Calculations with PBEsol in VASP 6.6.1 are used to locate the biaxial strain in the (110) plane at which the minimum direct gap of Sr2SnO4 (I4/mmm) reaches 3.369 eV to within 0.020 eV. Runs are limited to -1.6, -0.8, 0, +0.8 and +1.6 %, and no intermediate settings are available.

The first run, at 0 %, gives 3.187 eV. Because this is below the target and one run cannot show the trend, a second run at +1.6 % is needed. It yields 2.990 eV. A linear estimate from the last two results places the target near -1.48 %. We therefore run at -1.6 %, the closest available setting, and obtain 3.364 eV. The deviation from the target is now within the tolerance. In all, three runs were made.